# Screening crystals of space group Pmmm by mean nearest-neighbour distance

Goal: among 16 crystals of space group Pmmm, one with a mean nearest-neighbour distance of 2.523 Å, within 0.030 Å. Candidates run one by one with PBEsol in SIESTA 5.4.2. The candidates, with mean atomic mass as already known:

```
candidate,mean atomic mass (u)
Li5MoAsPN,27.8
LiLaGeP2,56.1
HfTi2NbSi4,59.9
Mg3HgTe2Se2,85.8
Ti2AlCu,46.6
TiNbAl2,48.7
InNiCuPd,85.9
CdSn3Te3Se,116.3
HfSiSn2O8,47.7
CoCu2Pt,95.3
TiVSi2,38.7
Ta3AgPtW3,174.7
LiLaSnP2,65.3
TaNbW2,160.4
Ti2SiGe,49.1
TaNbRu2,119.0
```

Among crystals of space group Pmmm, a higher mean atomic mass has mostly gone with a larger mean nearest-neighbour distance in earlier results. The choice follows this. Run 1 is CdSn3Te3Se, with mean nearest-neighbour distance at 3.033 Å. This is too high, so a crystal with a lower mean atomic mass is taken next: Li5MoAsPN, whose mean atomic mass is 27.8 u. It gives 2.186 Å. By a straight line through the last two points, the target lies near 63.0 u in mean atomic mass. LiLaSnP2 (65.3 u) is nearest and gives 2.682 Å. Linear estimate from the last two results: mean atomic mass about 53.3 u. Closest remaining is LiLaGeP2, at 56.1 u, giving 2.623 Å. The last two results, joined by a straight line, reach the target at a mean atomic mass of approximately 40.5 u. The next candidate is therefore TiVSi2 (38.7 u), giving 2.541 Å. It is within tolerance, so this is the crystal sought.